**Setting the lattice parameter c of Al7Cu (C2/m) by varying the pressure**

Using MACE-MPA-0 in MACE 0.3.16, we search for the pressure at which the lattice parameter c of Al7Cu (C2/m) equals 4.8439 Å, give or take 0.0050 Å. Since calculations could be done at 0, 1.5, 3 and 6 GPa only, the question must be answered among these values.

A first calculation at 0 GPa yields 4.8719 Å. With the value too high, the relevant fact is that pressure usually shortens the lattice parameters. Accordingly the next run uses 3 GPa, giving 4.8216 Å. The linear estimate from the last two runs is about 1.7 GPa. The nearest setting we can use is 1.5 GPa, giving 4.8459 Å. That is close enough to 4.8439 Å, and the search stops after three runs.